Searching crystals that contain gallium for a chosen volume per atom

This entry searches 10 crystals that contain gallium for a volume per atom of 20.38 Å³. A deviation of 0.60 Å³ is accepted. Each candidate is calculated in turn with PBE in VASP. Already known for all candidates is the mean atomic mass. It appears in the table.

| candidate | structure | mean atomic mass (u) |
|---|---|---|
| GaSb3 | Cmmm | 108.75 |
| AlGa5P6 | P-4m2 | 46.79 |
| GaSb4 | P4/mmm | 111.35 |
| GaAs3 | P6_3/mmc | 73.62 |
| Ga2Si | P6/mmm | 55.84 |
| Ta3GaC3 | Pm-3m | 92.66 |
| Be4Ga2C | P4mm | 26.79 |
| CsGa2 | cubic Laves | 90.79 |
| Al4GaRu2 | Cmmm | 54.26 |
| GaTlSe3 | cubic perovskite | 102.20 |

This search draws on earlier results for crystals that contain gallium. In those, the volume per atom was mostly larger when the mean atomic mass was higher. The next candidate is chosen accordingly.

The search starts with CsGa2. The result is 29.83 Å³.

This is above the target. The next candidate should have a lower mean atomic mass. The choice is AlGa5P6 (46.79 u), which gives 20.89 Å³.

With this result the search is complete after two runs. This crystal is the answer.